**Matching a specified elastic constant C33 among crystals of four elements**

The question is which of 9 crystals of four elements has an elastic constant C33 equal to 349 GPa to within 10 GPa. Candidates are calculated one after another with PET-OMAD-S, using UPET 0.3.1.

For each candidate, the volume per atom from earlier calculations is as follows.

```
candidate,structure,volume per atom (Å³)
K2Ba3Sr2Ca,R3m,57.158
B5SbAs2P2,R3m,13.583
MgZn3Te2S2,P3m1,24.371
AlAg2Ru2As,P4mm,16.277
AlIn2SbP2,I-4m2,26.215
AlInB2N4,P3m1,9.231
HfAlWC,P-6m2,14.391
Zn3Cd2TeS4,R3m,22.860
Li4CdPdPb2,R3m,18.234
```

Earlier results for crystals of four elements show that those with a larger volume per atom mostly have a lower elastic constant C33. This guides the choice of candidates. The search begins with K2Ba3Sr2Ca, which gives 16 GPa. To raise the result, MgZn3Te2S2 is chosen, whose volume per atom is smaller (24.371 Å³). Its value is 97 GPa. Since the value falls short of the target, the search moves to a smaller volume per atom. B5SbAs2P2, at 13.583 Å³, gives 306 GPa. The two most recent results, on a straight line, reach the target at a volume per atom of approximately 11.363 Å³. Calculated next: AlInB2N4 (9.231 Å³), with 615 GPa. Outcome: no match. Expected range of volume per atom, derived from the results so far and the search rule: 9.231 Å³ to 13.583 Å³. Untried candidates within this range: none. Closest computed value: 306 GPa, for B5SbAs2P2. Runs performed: four runs.